The goal was to find, among 14 films that contain aluminium, a crystal with an electron affinity of 4.04 eV, give or take 0.03 eV. Candidates were calculated one by one with PBEsol in CP2K 2026.2. All crystal structures had been relaxed beforehand using r2SCAN.

Below are the candidates together with their band gap, as found in earlier calculations.

```
candidate           crystal structure    film  band gap (eV)
AlGaIn3P5(11-20)                  R3m   8.1 Å          1.357
AlGaAsN(11-20)                    R3m   7.1 Å          0.426
Al2InSb3(100)                   I-4m2   4.4 Å          1.184
Al3SbPN(010)                       Cm   3.6 Å          1.724
Al3Ga2Sb4P(11-20)                 R3m   8.5 Å          0.734
Li5AlO4(010)                     Pmmn   9.6 Å          3.254
AlAs(11-20)                  wurtzite  18.0 Å          1.449
AlGa2In2P5(010)                    Cm   7.9 Å          1.279
AlInCu2O4(10-10)                P-3m1  13.3 Å          0.196
Al2Se3(010)                        Cc  10.0 Å          1.729
Al2In3As3P2(11-20)                R3m   4.1 Å          1.825
Al2GaAs2P(11-20)                 P3m1   7.9 Å          1.121
AlGa2InP4(010)                     Cm   7.8 Å          1.713
Al2PN(11-20)                      R3m   5.2 Å          0.796
```

Earlier results for films that contain aluminium showed that those with a larger band gap mostly had a smaller electron affinity, and this guided the choice.

1. The first candidate was AlGa2In2P5(010), with an electron affinity of 4.12 eV.
2. The value was too high, pointing to a larger band gap. The next candidate, AlGaIn3P5(11-20) with 1.357 eV, gave 4.05 eV.

This crystal met the target, and the search ended there.